**Identifying a crystal with a prescribed density among crystals that contain sodium**

We searched among 14 crystals that contain sodium for one with a density of 5.694 g/cm³, within 0.200 g/cm³, calculating the density with LDA in GPAW for one candidate at a time. For all candidates, the mean atomic mass is available in advance and is summarized below.

| candidate | structure | mean atomic mass (u) |
|---|---|---|
| Cs4BaNa7 | P-3m1 | 69.16 |
| NaAg2BiS4 | I-42m | 71.99 |
| Na2H2SeO | Pm | 23.83 |
| NaPb | P4/mmm | 115.09 |
| NaCuTe | P4/nmm | 71.38 |
| NaNbN2 | R-3m | 35.98 |
| Na3Pb2 | Cmmm | 96.67 |
| NaAg2SbS4 | I-42m | 61.09 |
| Na2Au2TeSe | P4mm | 107.75 |
| Na3PSe4 | I-43m | 51.98 |
| NaGaTe2 | I-42d | 86.98 |
| NaSn | P4/mmm | 70.85 |
| NaSbSe2 | R-3m | 75.67 |
| NaAuSe | P6_3/mmc | 99.64 |

For crystals that contain sodium, a higher mean atomic mass has mostly been found alongside a higher density in earlier results, which informed the order in which candidates were examined.

The search started with NaAuSe, whose density comes out as 7.689 g/cm³. As the value lies above the target, the search continued with Cs4BaNa7, which has a lower mean atomic mass of 69.16 u and gives 2.260 g/cm³. A straight line through the last two results puts the target at a mean atomic mass of about 88.44 u. Of the candidates left, NaGaTe2 comes nearest, with 86.98 u. It gives 4.565 g/cm³. A straight line through the last two results puts the target at a mean atomic mass of about 95.71 u. Of those left, Na3Pb2 comes nearest (96.67 u), and it gives 5.640 g/cm³. With agreement within the tolerance, this crystal is the one sought, found after four runs.